# Picking a crystal by its effective hole mass from crystals that contain zirconium

The question is which of 11 crystals that contain zirconium has an effective hole mass of 0.617 mₑ, to within 0.040 mₑ. To answer it, we calculate the effective hole mass candidate by candidate, using LDA in VASP.

Before we start, it helps to look at the minimum direct gap of each candidate. These values come from earlier calculations:

\begin{tabular}{lr}
\hline
candidate & minimum direct gap (eV) \\
\hline
ZrTiSn2S2O4 (I4mm) & 1.159 \\
ZrHfGe2O8 (I-4m2) & 4.089 \\
ZrTiGe2O6 (P4mm) & 2.313 \\
Li2ZrN2 (P-3m1) & 2.339 \\
Sr3ZrHfTiO9 (Amm2) & 2.860 \\
ZrTi2Pb3O9 (P4/mmm) & 1.510 \\
SrZr2PbO6 (Amm2) & 3.725 \\
Sr3ZrTi2O9 (Cmmm) & 2.446 \\
Sr2ZrO4 (I4/mmm) & 3.204 \\
NaLaZr2O6 (Cm) & 3.485 \\
MgZrAlIr (F-43m) & 1.437 \\
\hline
\end{tabular}

Earlier results tell us something useful about crystals that contain zirconium: when the minimum direct gap is larger, the effective hole mass is mostly larger as well. This guides which candidate we pick.

Our first candidate, Sr3ZrHfTiO9, gives 1.338 mₑ. To bring the value down, we go to a crystal with a smaller minimum direct gap: ZrTi2Pb3O9, at 1.510 eV. This gives 0.407 mₑ. Too low. So we look for a larger minimum direct gap and choose ZrTiGe2O6, at 2.313 eV. Its result is 0.612 mₑ. We have found our crystal, so the search is finished.